### A crystal with a prescribed minimum direct gap from among crystals that contain zinc

The question here is which of 14 crystals that contain zinc has a minimum direct gap of 4.9 eV, to within 0.2 eV. I calculated the minimum direct gap of the candidates one after another with PW91, using FLEUR. I took the crystal structures from earlier relaxations performed with PBE.

The candidates and their known mean atomic masses are shown in the table below.

| candidate | mean atomic mass (u) |
|---|---|
| ZnPb2S3 (P3m1) | 96.0 |
| ZnS (P6_3mc) | 48.7 |
| MgZn2O3 (P3m1) | 33.8 |
| KZnF3 (cubic perovskite) | 32.3 |
| ZnTe (zinc blende) | 96.5 |
| ZnS (NiAs type) | 48.7 |
| Sc2ZnO4 (spinel) | 31.3 |
| ZnSe (zinc blende) | 72.2 |
| ZnHg2Te3 (C2) | 141.6 |
| MgZnO2 (P3m1) | 30.4 |
| ZnSn2S3 (P3m1) | 66.5 |
| ZnPbTeSe (R3m) | 119.8 |
| ZnCdSeS (P3m1) | 72.2 |
| RbZnF3 (cubic perovskite) | 41.6 |

Within crystals that contain zinc, earlier calculations show that the minimum direct gap mostly moves against the mean atomic mass, such that a higher mean atomic mass means a smaller minimum direct gap. The search followed this trend. I began with ZnHg2Te3 and found a minimum direct gap of 0.9 eV. This is too low, so I turned to a crystal with a lower mean atomic mass: RbZnF3, whose mean atomic mass is 41.6 u. It gave 4.8 eV. With this result inside the tolerance, I identified this crystal as the one sought.